Value of share of Se replaced by S giving a required lattice parameter a for In2TeSe (single layer)

Which share of Se replaced by S gives In2TeSe (single layer) a lattice parameter a of 4.232 Å, within 0.004 Å? This is determined with PET-OMat-S in UPET 0.3.1. The available settings are limited to 0, 25, 50, 75 and 100 %.

First run at 50 %: 4.214 Å. This is too low, and one run does not show which way to go. A second run at 75 % gives 4.194 Å. Taking the last two runs as a straight line, the target falls at about 28 %. The closest setting available, 25 %, yields 4.234 Å. This is within the tolerance. The search is complete after three runs.